Calculations with PBEsol in Quantum ESPRESSO 7.5 are used to find the share of P replaced by As at which GaPO4 (P3_121) has a lattice parameter c of 11.38 Å, to within 0.02 Å. At settings other than 0, 33.3, 66.7 and 100 %, no runs could be done.

The search begins at 0 %, and the result there is 11.10 Å. With the first run at the limit of the range and its value too low, only the settings on the far side were left to try. 33.3 % came next and gave 11.23 Å.

A straight line through the last two runs reaches the target at about 72 %. The nearest available setting is 66.7 %, which gives 11.37 Å. This is within the tolerance, so the search ended after three runs.